Determination of the pressure that gave Ca2FeSbO6 (P2_1/m) the wanted lattice parameter b

The objective was a lattice parameter b of 7.7483 Å (tolerance 0.0040 Å) for Ca2FeSbO6 (P2_1/m), adjusted through the pressure. Runs were done in SevenNet with SevenNet-l3i5. Runs were possible only at 0, 1.5, 3 and 4.5 GPa.

At 3 GPa, the initial run yielded 7.7743 Å. It was known that pressure usually shortens the lattice parameters. As the current value was too high, the search moved to 4.5 GPa, which gave 7.7501 Å. This satisfied the target value, 7.7483 Å, within the tolerance. The search was stopped after two runs.